**Searching crystals of space group I4/mmm for a target minimum direct gap**

Which of 11 crystals of space group I4/mmm reaches a minimum direct gap of 3.89 eV, within 0.10 eV? We answer this with revTPSS in VASP 6.6.1, calculating one candidate at a time. The table below shows the mean nearest-neighbour distance of each candidate, as found in earlier calculations.

<table>
<tr><th>candidate</th><th>mean nearest-neighbour distance (Å)</th></tr>
<tr><td>Sc3In2N5</td><td>2.2531</td></tr>
<tr><td>SnPb4Te5</td><td>3.2107</td></tr>
<tr><td>Rb2Li2Br2O</td><td>2.5964</td></tr>
<tr><td>Sr2ZrO4</td><td>2.1777</td></tr>
<tr><td>Mg3Zn2O5</td><td>2.1094</td></tr>
<tr><td>Sr2SnO4</td><td>2.1567</td></tr>
<tr><td>Ca2GeO4</td><td>1.9968</td></tr>
<tr><td>CsAuBr3</td><td>2.7665</td></tr>
<tr><td>Rb2K2Br2O</td><td>2.9185</td></tr>
<tr><td>Sr2SiO4</td><td>2.0369</td></tr>
<tr><td>Sr2PbO4</td><td>2.2090</td></tr>
</table>

The search draws on a trend from earlier results: crystals of space group I4/mmm with a larger mean nearest-neighbour distance mostly have a smaller minimum direct gap.

For Rb2K2Br2O, the first candidate, the calculation yields 1.26 eV. To raise the value, the next candidate is Sr2ZrO4, with a smaller mean nearest-neighbour distance of 2.1777 Å. It gives 3.40 eV. A straight line through the last two results puts the target at a mean nearest-neighbour distance of about 2.0081 Å. Among the remaining candidates, Ca2GeO4 comes nearest (1.9968 Å), and it gives 3.83 eV. This crystal meets the target, and the search ends.